Screening crystals of four elements for a given density

The aim is to find, among 12 crystals of four elements, one with a density of 8.966 g/cm³ (tolerance 0.200 g/cm³). Each candidate is calculated in turn with PBE in CP2K 2026.2. Candidates and their mean atomic mass, known beforehand:

<table>
<tr><th>candidate</th><th>structure</th><th>mean atomic mass (u)</th></tr>
<tr><td>Al4NiPt2Ru</td><td>Pmmm</td><td>82.23</td></tr>
<tr><td>Ta2Nb2WP5</td><td>R-3m</td><td>88.64</td></tr>
<tr><td>Ba2ZrTiO6</td><td>P4/mmm</td><td>50.97</td></tr>
<tr><td>CrOsW2O12</td><td>Imm2</td><td>50.12</td></tr>
<tr><td>BaNiSeO</td><td>Cmcm</td><td>72.75</td></tr>
<tr><td>Ca2HfGeO6</td><td>P4/mmm</td><td>42.73</td></tr>
<tr><td>Zr2Co2BiSb</td><td>R3m</td><td>105.18</td></tr>
<tr><td>AlCuSeS</td><td>Cc</td><td>50.39</td></tr>
<tr><td>Mg2GeSnO6</td><td>R3</td><td>33.59</td></tr>
<tr><td>MgCd2Se2S</td><td>P-3m1</td><td>73.19</td></tr>
<tr><td>Hf4Mo2BN</td><td>P-3m1</td><td>116.33</td></tr>
<tr><td>Ba4NbInO8</td><td>C2/m</td><td>63.22</td></tr>
</table>

Following earlier results for crystals of four elements, in which a higher mean atomic mass mostly came with a higher density, the choice is made accordingly.

The search begins with Ca2HfGeO6, at 5.718 g/cm³. Since the value is too low, we pick MgCd2Se2S with its higher mean atomic mass (73.19 u) and obtain 5.511 g/cm³. MgCd2Se2S took the value further from the target despite its mean atomic mass, so the rule of thumb has limits here. We continue. Since the value is too low, we pick Zr2Co2BiSb with its higher mean atomic mass (105.18 u) and obtain 8.897 g/cm³. That matches 8.966 g/cm³ within tolerance, and this crystal is the one looked for, found after three runs.